Searching crystals that contain nitrogen for a target estimated Vickers hardness

Which of 11 crystals that contain nitrogen has an estimated Vickers hardness of 4.7 GPa, within 0.8 GPa? We answer this one candidate at a time. Each calculation uses PET-OMAD-S in UPET.

The formation energies below are taken from earlier calculations, one per candidate.

| candidate | structure | formation energy (eV/atom) |
|---|---|---|
| GaIn2N3 | I-4m2 | -0.168 |
| Al2GaB5N8 | Pm | -0.956 |
| Si5CN8 | F-43m | -0.731 |
| B2AsN | P-4m2 | 0.003 |
| Al2GaP2N | Imm2 | -0.576 |
| Al6As5N | P31m | -0.517 |
| Al6P5N | P31m | -0.647 |
| Ga2AsN | P-4m2 | -0.166 |
| GaIn3As2N2 | P-4m2 | 0.036 |
| Al2AsN | P-4m2 | -0.613 |
| AlB3N4 | P-43m | -1.110 |

We limit the rule to crystals that contain nitrogen. For these, earlier results show that a higher formation energy mostly means a lower estimated Vickers hardness. The next candidate is chosen accordingly.

The first candidate is Al2GaP2N. Its estimated Vickers hardness comes out as 8.2 GPa. Too high. The next candidate needs a higher formation energy. We take Al6As5N, at -0.517 eV/atom. The result is 6.3 GPa. The value is too high. We choose GaIn2N3, whose formation energy is higher, at -0.168 eV/atom. It returns 9.3 GPa. The value for GaIn2N3 moved further from the target. The tendency with formation energy does not hold here. The search proceeds. Since the value exceeds the target, we choose a higher formation energy: B2AsN (0.003 eV/atom), which gives 19.2 GPa. B2AsN did not behave as expected. Its value moved away from the target. The formation energy alone does not decide the result. We continue. Since the result is too high, we choose a crystal with a higher formation energy. This is GaIn3As2N2, at 0.036 eV/atom. Its result is 4.5 GPa. This crystal fits. The search is complete after five runs.